Candidates are 11 crystals of four elements. Want band gap at 4.697 eV, within 0.100 eV. PBEsol0 in the unnamed plane-wave code, one at a time. Before these runs, all structures were relaxed with PBE. Candidates and their mean atomic mass, known in advance:

\begin{tabular}{lr}
\hline
candidate & mean atomic mass (u) \\
\hline
LaAl2BiO6 (P-3m1) & 50 \\
BaSrTi2O6 (Pmm2) & 42 \\
ScGaInN3 (Imm2) & 45 \\
SrTi2PbO6 (Pmm2) & 49 \\
La2TaPO8 (Cm) & 51 \\
Al2SiGeO7 (Cm) & 24 \\
Y2TaPO8 (Cm) & 43 \\
Sc2SiGeO7 (Cm) & 28 \\
Y2SiGeO7 (Cm) & 36 \\
In2SiGeO7 (Cm) & 40 \\
La2SiGeO7 (Cm) & 45 \\
\hline
\end{tabular}

Among crystals of four elements, earlier results link a higher mean atomic mass to a smaller band gap in most cases. The choice follows this.

First candidate: Y2SiGeO7. Band gap: 6.751 eV.

The value is too high. With a higher mean atomic mass of 49 u, SrTi2PbO6 is next and gives 4.577 eV.

Under target, so lower mean atomic mass next. Candidate ScGaInN3, mean atomic mass 45 u. Result: 2.753 eV.

Wrong direction with ScGaInN3, despite its mean atomic mass. Keep searching. Under target, so lower mean atomic mass next. Candidate In2SiGeO7, mean atomic mass 40 u. Result: 4.618 eV.

This crystal is the one we wanted. Search done after four runs.